Finding the right biaxial strain in the (001) plane for a target density in Mg3ZnO4 (I4/mmm)

My question here is simple: what biaxial strain in the (001) plane brings the density of Mg3ZnO4 (I4/mmm) to 4.33 g/cm³, give or take 0.01 g/cm³? To find out, I ran rigid-ion Morse calculations in LAMMPS. Only the following settings could be computed: 0, +1.2, +2.4 and +3.6 %.

My first run, at 0 %, gives 4.46 g/cm³. So far the value was too high. It is well established that stretching a crystal usually lowers its density, so the next setting to try was +2.4 %, and it gave 4.32 g/cm³. This falls within the tolerance, and I stopped there.